Which of these 12 nickel interstitials has a defect formation energy of 1.00 eV, within 0.04 eV? We calculate the defect formation energy one candidate at a time with PBEsol in VASP.

From previous calculations we know the maximum shift of a host atom for every candidate. Here they are:

```
candidate   crystal structure                             defect  max. shift of a host atom (Å)
Zr2NiPtSn2                R3m  Ni interstitial, cell of 25 atoms                           0.08
Ni2AsP                  P-6m2  Ni interstitial, cell of 37 atoms                           0.35
BaAl9FeNi               P-6m2  Ni interstitial, cell of 25 atoms                           0.65
NiTe2               CdI2 type  Ni interstitial, cell of 28 atoms                           0.05
CoNiSi4                  R-3m  Ni interstitial, cell of 25 atoms                           0.09
Cs2NiO2                I4/mmm  Ni interstitial, cell of 26 atoms                           0.82
NiMoP2               P6_3/mmc  Ni interstitial, cell of 33 atoms                           0.22
VNiSi            half-Heusler  Ni interstitial, cell of 25 atoms                           0.11
NiS                 NiAs type  Ni interstitial, cell of 37 atoms                           1.16
CoNi3Si8                Pm-3m  Ni interstitial, cell of 25 atoms                           0.06
CoNi2Si6                 Immm  Ni interstitial, cell of 37 atoms                           0.10
TiNiSn           half-Heusler  Ni interstitial, cell of 25 atoms                           0.05
```

Previous calculations on nickel interstitials show a pattern: where the maximum shift of a host atom is larger, the defect formation energy is mostly higher as well. This steers our choice.

Our first calculation, for the Ni interstitial in Zr2NiPtSn2, gives 0.58 eV.

Too low. Going to a larger maximum shift of a host atom, we tried the Ni interstitial in Ni2AsP (0.35 Å) and got 0.50 eV.

With the Ni interstitial in Ni2AsP, the value went the wrong way. So the maximum shift of a host atom is only part of the picture, and we continue. Since we fell short, the next candidate is the Ni interstitial in BaAl9FeNi, whose maximum shift of a host atom is larger at 0.65 Å. It comes out at 0.35 eV.

Contrary to the rule of thumb, the Ni interstitial in BaAl9FeNi took us further from the target. Clearly the maximum shift of a host atom doesn't decide everything, and the search goes on. To bring the value up to the target, we chose a crystal with a larger maximum shift of a host atom, namely the Ni interstitial in NiS at 1.16 Å. The result is 1.00 eV.

With 1.00 eV, the Ni interstitial in NiS meets the target, and the search ends after four runs.